The following question is considered: which of 10 crystals of space group P-31m has a volume per atom of 31.537 Å³, within 0.700 Å³? The volume per atom is obtained with vdW-DF-cx in SIESTA, one candidate after another. The mean atomic mass of each candidate is already known and is listed in the table below.

```json
[
  {"candidate": "PbSb2O6", "mean atomic mass (u)": 60.75},
  {"candidate": "VMoBr6", "mean atomic mass (u)": 78.29},
  {"candidate": "Zr10AlSi6Sn", "mean atomic mass (u)": 68.14},
  {"candidate": "InSiTe3", "mean atomic mass (u)": 105.14},
  {"candidate": "ScVCl6", "mean atomic mass (u)": 38.57},
  {"candidate": "ScVBr6", "mean atomic mass (u)": 71.92},
  {"candidate": "SrBi2O6", "mean atomic mass (u)": 66.84},
  {"candidate": "Zr10AlIn6Sn", "mean atomic mass (u)": 97.05},
  {"candidate": "VMoI6", "mean atomic mass (u)": 113.54},
  {"candidate": "ScVI6", "mean atomic mass (u)": 107.16}
]
```

Among crystals of space group P-31m, earlier results indicate that the volume per atom is mostly larger where the mean atomic mass is higher. The candidates are selected with this in mind.

1. The calculation is first performed for ScVI6, yielding a volume per atom of 35.589 Å³.
2. The value is too high. The next candidate is therefore Zr10AlIn6Sn, whose mean atomic mass is lower, at 97.05 u, and for which 21.758 Å³ is obtained.
3. A straight line through the last two results places the target at a mean atomic mass of about 104.20 u. Of the candidates left, InSiTe3 comes nearest, with 105.14 u, and it gives 30.703 Å³.

The search closes without a crystal being identified. From the values computed so far and from the guiding rule, a mean atomic mass between 105.14 u and 107.16 u is indicated for the sought crystal. No candidate that remains untried lies within this range. The nearest value, 30.703 Å³, was found for InSiTe3.